### Crystals of three elements screened for a target volume per atom

Which of the 12 crystals of three elements reaches a volume per atom of 11.44 Å³, within 0.80 Å³? The candidates are calculated in turn with PBEsol, using Quantum ESPRESSO 7.5.

Each candidate's mean atomic mass is available beforehand and is shown in the table.

| candidate | structure | mean atomic mass (u) |
|---|---|---|
| Al4SbAs3 | P-43m | 56.8 |
| FeCo2Ni | P2/m | 58.1 |
| Ta3Nb3Sn2 | Pmm2 | 132.4 |
| BaMg3O4 | Pm-3m | 34.3 |
| Co2NiSi6 | I4/mmm | 38.3 |
| NaMgF3 | Pnma | 20.9 |
| Ti2AlSn | P6_3/mmc | 60.4 |
| Cd2TeS | P3m1 | 96.1 |
| K3SbBr6 | Fm-3m | 71.8 |
| Hf5Al2C3 | R-3m | 98.2 |
| Mn2SeO | R-3m | 51.2 |
| CdPb4Te5 | C2/m | 157.9 |

The choice is guided by earlier results for crystals of three elements, which show that those with a higher mean atomic mass mostly have a larger volume per atom.

The search opens with K3SbBr6. Its volume per atom is 39.01 Å³. Too high. We move to a lower mean atomic mass and take NaMgF3, whose mean atomic mass is 20.9 u. The result is 11.34 Å³. The result falls within the tolerance, and the search among the crystals stops here after two runs.